Selection of a crystal by maximum zone-centre phonon frequency without LO shift from crystals that contain nitrogen

Among 9 crystals that contain nitrogen, the search looks for a maximum zone-centre phonon frequency without LO shift of 848.5 cm⁻¹, allowing 20.0 cm⁻¹. Each candidate is calculated separately with SevenNet-l3i5+D3(BJ) in SevenNet 0.13.0.

Known values of the mean nearest-neighbour distance, from previous calculations, for all candidates:

| candidate | mean nearest-neighbour distance (Å) |
|---|---|
| ZrSi5N8 (R-3m) | 1.8374 |
| ZrSi4GeN8 (Pm) | 1.7613 |
| ScAlGa2N4 (P-42m) | 1.9433 |
| YInN2 (C2/m) | 2.3141 |
| CuH12C4N20F2 (P4nc) | 1.2121 |
| Sc3AlInN5 (Cm) | 2.1607 |
| Sc4InN5 (R-3m) | 2.2511 |
| YScAl2N4 (P4mm) | 1.9866 |
| InBN2 (P-4m2) | 1.7811 |

Among crystals that contain nitrogen, a larger mean nearest-neighbour distance has mostly gone with a lower maximum zone-centre phonon frequency without LO shift in earlier results. The search uses this as a guide.

1. The calculation for ZrSi4GeN8 comes first and yields 1032.1 cm⁻¹.
2. Too high. A crystal with a larger mean nearest-neighbour distance is chosen, InBN2 (1.7811 Å), and gives 845.1 cm⁻¹.

This matches 848.5 cm⁻¹ within the tolerance. The search ends here.